## Bulk modulus among crystals that contain germanium

The target is a bulk modulus of 91 GPa, within 6 GPa. The candidates are 9 crystals that contain germanium. They are calculated one after the other with PBEsol in VASP 6.6.1.

Below are the candidates with their volume per atom, taken from earlier calculations.

| candidate | volume per atom (Å³) |
|---|---|
| Hf2GeSnO8 (Immm) | 11.60 |
| Si7Ge (Amm2) | 20.35 |
| Ge4Se3S (P4/mmm) | 20.92 |
| Ti3InGe (Pm-3m) | 20.28 |
| Mg8Si3Ge (Pm-3m) | 21.16 |
| HgGeTeS (P4/mmm) | 23.71 |
| Hf2SiGeO8 (Cmmm) | 10.50 |
| Cd2SiGeAs4 (I-4) | 24.41 |
| Ba4GeBr4 (P-43m) | 46.01 |

For crystals that contain germanium, volume per atom and bulk modulus mostly move in opposite directions in earlier results. A larger volume per atom thus points to a lower bulk modulus. This rule is limited to crystals that contain germanium.

HgGeTeS is calculated first and gives 65 GPa.

This is too low. The next candidate should have a smaller volume per atom. Si7Ge, at 20.35 Å³, gives 91 GPa.

The result matches the target within the tolerance. The search ends with this crystal after two runs.